Determination of the thickness of a film with (11-20) faces at which ScAlInN3 (P3m1) attains a specified band gap

At which thickness of a film with (11-20) faces does the band gap of ScAlInN3 (P3m1) come to 0.17 eV, to within 0.02 eV? This is answered here by PBE calculations using Quantum ESPRESSO. No settings other than 4.7, 6.3, 7.9 and 9.4 Å are available for runs.

The first run, at 4.7 Å, gives 0.00 eV.

The first run was made at an extreme of the available settings, and the value obtained was too low. Only the settings on one side therefore remain, and 6.3 Å is taken next. It gives 0.18 eV.

The run at 6.3 Å gives 0.18 eV, which satisfies the target. In all, two runs were required.